We want to find, among 11 crystals of two elements, a crystal whose Debye temperature is 246 K, allowing 20 K. The Debye temperature is calculated for one candidate after another with LDA in GPAW.

Before choosing, we list the volume per atom of each candidate, which earlier calculations have already provided.

```
candidate   structure  volume per atom (Å³)
AgMo3      Cu3Au type                  15.0
NbC         rock salt                  10.8
VPd            P4/mmm                  13.3
Si5Sn3          P-4m2                  24.5
SiGe3           P-4m2                  21.6
SiGe2          Pmn2_1                  21.4
TaC         rock salt                  10.7
OsAs2            Pnnm                  16.5
CdTe         wurtzite                  32.6
ZnTe        rock salt                  21.8
VC          rock salt                   8.6
```

We are guided by earlier results for crystals of two elements, in which those with a larger volume per atom mostly show a lower Debye temperature.

1. The search begins with OsAs2, whose Debye temperature turns out to be 443 K.
2. Since the value is too high, we pick a candidate with a larger volume per atom. That is ZnTe, at 21.8 Å³, which yields 240 K.

With this crystal the target of 246 K is met, and the search ends after two runs.